Screening crystals that contain aluminium for a chosen density of states near the Fermi level

I looked among 12 crystals that contain aluminium for a density of states near the Fermi level of 0.45 states/eV per atom, within 0.02 states/eV per atom. The density of states near the Fermi level was calculated for one candidate after another, with revPBE in Elk. Before the calculations, the crystal structures had been relaxed with PBE. The known mean atomic mass of the candidates is as follows.

| candidate | structure | mean atomic mass (u) |
|---|---|---|
| TiAlNi2 | Heusler | 48 |
| ScAl2 | cubic Laves | 33 |
| CaAl2 | cubic Laves | 31 |
| LaAl2 | cubic Laves | 64 |
| AlRu | CsCl type | 64 |
| AlNi2Mo | Heusler | 60 |
| YAl2 | cubic Laves | 48 |
| AlNi2W | Heusler | 82 |
| LiAl2Rh | Heusler | 41 |
| ScAl3 | Cu3Au type | 31 |
| AlGaNi2 | Heusler | 54 |
| TiAl2Ag | P4/mmm | 52 |

Among crystals that contain aluminium, earlier results show that those with a higher mean atomic mass mostly have a higher density of states near the Fermi level. I used this to guide the choice. My first calculation was for TiAlNi2. The result is 0.88 states/eV per atom. Since the result is too high, the next candidate has a lower mean atomic mass. I chose CaAl2 (31 u), which gives 0.46 states/eV per atom. This crystal meets the target of 0.45 states/eV per atom, and I ended the search here.